At which pressure does the density of LaAlO3 (R-3c) come to 6.578 g/cm³, within 0.010 g/cm³? Runs with SCAN in VASP 6.6.1 were made to find out. The set of settings was fixed in advance at 0, 2, 4 and 8 GPa, so runs could be made at these values only.

A first run at 0 GPa gave 6.552 g/cm³. The value so far was too low. Since pressure raises the density, the next run used 2 GPa, which gave 6.615 g/cm³. The search ended without a match. The settings 0 GPa and 2 GPa are neighbours, and their results bracketed 6.578 g/cm³, yet both fell outside the tolerance. The nearest was 0 GPa, at 6.552 g/cm³. Linear interpolation between them placed the target at about 0.8 GPa.